This section follows a search through 10 crystals that contain arsenic for a band gap of 1.46 eV, with a tolerance of 0.04 eV, where each candidate was calculated in turn with revPBE in GPAW. The crystal structures used here had been relaxed beforehand with PBEsol. The mean atomic mass, already known for each candidate, is listed in the following table.

| candidate | mean atomic mass (u) |
|---|---|
| Ga5Sb4As (Cm) | 91 |
| Ge2SnAs (Pmm2) | 85 |
| Ga3As2P (P6_3mc) | 65 |
| Fe2As (P4/nmm) | 62 |
| Ga5Sb2AsP2 (Pm) | 73 |
| In2AsP (Cm) | 84 |
| Al6SbAs5 (P31m) | 55 |
| In4BiAsP2 (P1) | 101 |
| In4SbAsP2 (P1) | 90 |
| Ga3As2P (Imm2) | 65 |

Among crystals that contain arsenic, a higher mean atomic mass has mostly gone along with a smaller band gap in earlier results, which served as a guide in this search.

1. The search begins with Ga5Sb2AsP2, which gives a band gap of 0.28 eV.
2. Since the result lies below the target, the next candidate has a lower mean atomic mass. It is Al6SbAs5, at 55 u, and it gives 1.44 eV.

The value is close enough to 1.46 eV to identify this crystal as the one sought, after two runs.